The task is to find the share of Pt replaced by Pd at which HgPt2Te3 (P-3m1) has a density of 9.69 g/cm³, allowing a deviation of 0.10 g/cm³. To do so, we perform calculations with PBEsol in Quantum ESPRESSO. The calculations can be carried out only at the following settings: 0, 25, 50, 75 and 100 %.

Our starting point is 25 %, which gives 10.67 g/cm³. The result exceeds the target. With only one point, the right direction is unknown, so a second calculation follows at 50 %. It gives 10.19 g/cm³. The last two runs define a straight line, which crosses the target at approximately 76 %. At the nearest available setting, 75 %, we obtain 9.71 g/cm³. The result meets the target of 9.69 g/cm³ within the tolerance, and no further runs are needed.